From a set of 9 crystals that contain chlorine, a crystal with a band gap of 4.932 eV, allowing a deviation of 0.200 eV, is to be found. Each candidate is calculated individually in PySCF 2.15.1 at the HSE06 level. The crystal structures used here had been relaxed beforehand with LDA. Known values of the mean atomic mass for the candidates are collected in the table below.

\begin{tabular}{lr}
\hline
candidate & mean atomic mass (u) \\
\hline
CsCaCl3 (cubic perovskite) & 55.87 \\
RbCaCl3 (cubic perovskite) & 46.38 \\
CaTlCl3 (cubic perovskite) & 70.16 \\
K2ICl (C2/m) & 60.14 \\
CsPbBr2Cl (P4/mmm) & 107.07 \\
K4I2BrCl (Cm) & 65.69 \\
PbClF (half-Heusler) & 87.22 \\
SrClF (half-Heusler) & 47.36 \\
CuSbCl4 (P2/m) & 54.52 \\
\hline
\end{tabular}

In earlier results for crystals that contain chlorine, the band gap is mostly smaller when the mean atomic mass is higher. The selection of candidates is based on this.

A first calculation is made for K4I2BrCl, yielding 5.153 eV. A higher mean atomic mass is sought in the next candidate because the last result lies above the target. This leads to CaTlCl3, with 70.16 u, which gives 5.048 eV. This is within the tolerance around the target of 4.932 eV, so this crystal is the one sought. The search is ended after two runs.